To find the number of layers for which the band gap of MoS2 (P6_3/mmc) equals 0.81 eV within 0.04 eV, we run a series of LDA calculations in CP2K. We can run calculations at 1, 2, 3 and 4 layers, and at no other settings.

The search begins at 1 layer, with a result of 1.88 eV. Next came 2 layers, which gave 1.13 eV. It was chosen because the first run, made at the outermost setting, had produced a value that was too high, leaving only the settings on one side. The last step went the right way but not far enough, so we continue to 3 layers. It gives 0.92 eV. Going the right way, but not yet far enough, we take the next run at 4 layers and obtain 0.83 eV. Since this lies within the tolerance, no further runs are needed.